Question: at which biaxial strain in the (010) plane does the volume per atom of TiSi (Cmmm) reach 14.404 Å³, within 0.007 Å³? The answer is obtained from optB86b-vdW calculations in VASP 6.6.1. Calculations are available only at -1, -0.5, 0, +0.5 and +1 %.

Run 1: +1 %, result 14.507 Å³. It is known that stretching a crystal usually gives it more volume. As the value so far is too high, the search continued with +0.5 %. The result was 14.465 Å³.

A straight line through the last two runs reaches the target at about −0.23 %. The nearest available setting is 0 %, which gives 14.430 Å³. A straight line through the last two results puts the target near −0.37 %. At −0.5 %, the nearest setting available, the value is 14.403 Å³. This satisfies the tolerance for the target value 14.404 Å³, and the search ends after four runs.